Out of 11 crystals of two elements, one with a minimum direct gap of 1.261 eV is sought, within 0.050 eV. Each candidate is calculated in turn with TASK in GPAW. The structures were relaxed with a different method, r2SCAN+D3(BJ), before these calculations. The candidates and their known mean atomic masses are as follows.

```
candidate  structure  mean atomic mass (u)
SnSe2      CdI2 type                  92.2
BeTe           P-3m1                  68.3
AuCl3         P2_1/c                  75.8
SnS2       CdI2 type                  60.9
HgTe          P3_221                 164.1
P2S3          P2_1/c                  31.6
As2S3         P2_1/c                  49.2
GaSe            C2/m                  74.3
HgS           P3_221                 116.3
HgSe          P3_221                 139.8
InSe            C2/m                  96.9
```

For crystals of two elements, earlier results show that the minimum direct gap is mostly smaller where the mean atomic mass is higher. This helps in choosing which candidate to try.

The search starts with SnSe2, which gives 1.906 eV. That is too high, so the next candidate has a higher mean atomic mass: HgS, with 116.3 u. It gives 2.266 eV. This is against the rule of thumb: HgS lies further from the target. Other factors besides the mean atomic mass matter. The search continues. Since the value is too high, HgTe is chosen next for its higher mean atomic mass, 164.1 u. It gives 1.277 eV. This crystal meets the target, which ends the search after three runs.